**Solution: choosing the biaxial strain in the (100) plane that gives Ir2RuWO8 (Cmmm) its wanted volume per atom**

Sought is the biaxial strain in the (100) plane that brings the volume per atom of Ir2RuWO8 (Cmmm) to 10.598 Å³, to within 0.020 Å³, as calculated with r2SCAN in VASP. The setting must be one of -3, -2, -1 and 0 %, as no other runs are possible.

A first calculation at 0 % yields 10.924 Å³.

So far the result is too high, and stretching a crystal usually gives it more volume. This points to -2 % as the next setting. It gives 10.610 Å³. The search therefore ends here, after two runs, with a result close enough to 10.598 Å³.